For RuMo (WC type), we look for the strain along [11-20] under uniaxial stress that gives a density of 11.42 g/cm³, accepting a deviation of 0.01 g/cm³. The runs are done with GPAW at the PBEsol level. No settings other than -2, -1, 0, +1 and +2 % can be used for a run.

The starting point is 0 %, with a result of 11.46 g/cm³. Known from physics: stretching a crystal usually lowers its density. With the current value too high, the search moves to +1 % and obtains 11.42 g/cm³. Since this value is within the tolerance, we stop here, after two runs.